### Searching crystals of space group P2/m for a target volume per atom

We have 11 crystals of space group P2/m and want the one whose volume per atom is 19.25 Å³, within 0.70 Å³. Each candidate gets its own PBE calculation in the unnamed code, one after another.

For every candidate the mean atomic mass is already known, and here it is:

```
candidate  mean atomic mass (u)
SrMgTa3Sb                129.42
Zn4HO4                    36.28
SnH                       59.86
BaHgI4                   140.92
Si2Te3                    87.79
Hf4C                     145.19
TiMoSe4                   76.62
Sn7O16                    47.26
GaBiSe4                   99.10
RuWO4                     58.15
Hf3SnSe8                 107.16
```

Earlier results for crystals of space group P2/m show that a higher mean atomic mass mostly goes with a larger volume per atom, and we use that to pick the next candidate.

We start with Hf3SnSe8, and its volume per atom comes out as 29.95 Å³. The value lies above the target. A crystal with a lower mean atomic mass should help, so TiMoSe4 (76.62 u) is next, giving 23.10 Å³. Drawing a straight line through the last two points, the target should sit near a mean atomic mass of 59.46 u. The closest remaining candidate is SnH, at 59.86 u, which gives 18.61 Å³. This is the one we wanted, and the search ends after three runs.